# Film height of ZrHf2Se6 (single layer) as a function of biaxial strain in its plane

The aim is to establish the biaxial strain in its plane for which the film height of ZrHf2Se6 (single layer) lies within 0.01 Å of 3.22 Å. To this end, runs at several settings were made with SevenNet-l3i5 in SevenNet. Calculations can be performed only at the following settings: -3, -1.5, 0, +1.5 and +3 %.

At 0 %, the starting point, the result is 3.17 Å. The result lies below the target. To establish which way to move, a second run is made at +3 %, yielding 3.07 Å. A straight line through the last two runs reaches the target at about -1.5 %. The nearest available setting is -1.5 %, which gives 3.22 Å. It agrees with the target of 3.22 Å within the tolerance, which concludes the search.

For reference, every run is collected below in the order of execution.

| strain (%) | height (Å) |
|---|---|
| 0 | 3.17 |
| 3 | 3.07 |
| -1.5 | 3.22 |